At which pressure does the volume per atom of TiSnPb2O6 (P4mm) reach 12.13 Å³, within 0.04 Å³? Calculations with PBEsol in GPAW 26.7.0 answer this. The choice of setting is limited to 0, 3, 6 and 12 GPa.

Start at 0 GPa. The result is 12.99 Å³.

At this point the value is too high. The next setting follows from a known fact: pressure lowers the volume per atom. So we take 3 GPa. This gives 12.72 Å³.

A linear estimate from the last two runs gives about 9.6 GPa. The closest setting we can use is 12 GPa. The result is 12.11 Å³.

That is close enough. The search took three runs.